**Setting share of S replaced by Se so that MgHgS2 (R3m) has the wanted band gap**

Question: at which share of S replaced by Se does the band gap of MgHgS2 (R3m) reach 0.678 eV, within 0.030 eV? Answered with PBE calculations in VASP. The available settings are 0, 16.7, 83.3 and 100 %, and no runs can be made at other values.

Initial setting 83.3 % gives 0.319 eV. Below target. To find the direction, a second run at 16.7 %: 0.663 eV. That lies close enough to the target of 0.678 eV, and the search stops here after two runs.